Question: which of 11 crystals that contain tellurium has a longitudinal speed of sound of 3.845 km/s, within 0.040 km/s? We calculate the longitudinal speed of sound with PBEsol in the unnamed code, one candidate at a time.

Earlier calculations give the volume per atom for each candidate, as follows.

| candidate | structure | volume per atom (Å³) |
|---|---|---|
| In2HgTe4 | I-42m | 34.23 |
| Sc2Ge2Te4Se | Cm | 26.92 |
| Be5CdTe6 | P31m | 23.70 |
| MgZn5Te5S | P3m1 | 27.24 |
| Zn5CdTe6 | P31m | 28.86 |
| ZnSnTe2 | Cm | 27.47 |
| InAgTeSe | P1 | 23.91 |
| Cu2GeTeS2 | Imm2 | 20.35 |
| MgPb3Te2Se2 | R3m | 28.88 |
| MgZnCd2Te2Se2 | P1 | 29.01 |
| Ag2GeTe3 | Cmc2_1 | 30.30 |

Earlier results for crystals that contain tellurium show that those with a larger volume per atom mostly have a lower longitudinal speed of sound. That guides the choice here.

1. The first crystal calculated is ZnSnTe2. Result: 3.312 km/s.
2. Too low, so we go to a smaller volume per atom: Be5CdTe6 (23.70 Å³), which gives 4.317 km/s.
3. Join the last two results with a straight line and the target falls at a volume per atom near 25.47 Å³. We take Sc2Ge2Te4Se, with 26.92 Å³, and get 3.825 km/s.

This crystal meets the condition, and the search ends here.